Task: among 8 crystals of space group Pnnm, identify one whose Young's modulus is 255.8 GPa to within 10.0 GPa. The Young's modulus is obtained with PBEsol calculations in Quantum ESPRESSO, one crystal at a time.

The following table lists the formation energy for each candidate, taken from earlier calculations.

```
candidate	formation energy (eV/atom)
FeSe2	-0.461
CaI2	-1.802
OsP2	-0.602
FeS2	-0.725
OsAs2	-0.219
CaCl2	-2.466
CdCl2	-1.108
CaF2	-3.903
```

Earlier results for crystals of space group Pnnm show that those with a higher formation energy mostly have a higher Young's modulus. This guides the choice.

The calculation for CaI2, taken first, gives 22.3 GPa. Too low, so OsAs2 is tried next, with its higher formation energy of -0.219 eV/atom. Result: 310.2 GPa. The linear estimate for the formation energy is about -0.518 eV/atom. The nearest candidate left is FeSe2 (-0.461 eV/atom), giving 249.3 GPa. We have found the crystal matching 255.8 GPa, after three runs.